# Searching over the strain along [100] under uniaxial stress for a wanted volume per atom of Nb2WMoSe8 (Pmm2)

The volume per atom of Nb2WMoSe8 (Pmm2) depends on the strain along [100] under uniaxial stress. We look for the strain along [100] under uniaxial stress that gives 22.52 Å³, within 0.01 Å³. For this we run optB88-vdW calculations in CP2K 2026.2. Settings in between cannot be run. The allowed settings are 0, +0.75, +1.5 and +2.25 %.

A first run at +2.25 % gives 22.61 Å³. The last result was too high. The next step follows from the fact that stretching a crystal usually gives it more volume. We therefore try +1.5 %. The run gives 22.52 Å³. The result agrees with 22.52 Å³ within the tolerance. The search ends after two runs.